Calculations with AM05 in SIESTA determine at which strain along [0001] under uniaxial stress the mean nearest-neighbour distance of GeSn2C (P3m1) reaches 2.3498 Å, to within 0.0010 Å. The accessible settings are limited to -1, 0, +1 and +2 %.

The first run, at +1 %, gives 2.3463 Å.
So far the result is too low. Because stretching a crystal usually moves its atoms apart, the search moves to +2 %. The result there is 2.3521 Å.
No setting meets the tolerance. The results for +1 % and +2 % bracket the target of 2.3498 Å, but neither lies within tolerance. The closest is +2 %, at 2.3521 Å. A straight line between the two results reaches 2.3498 Å at about +1.6 %.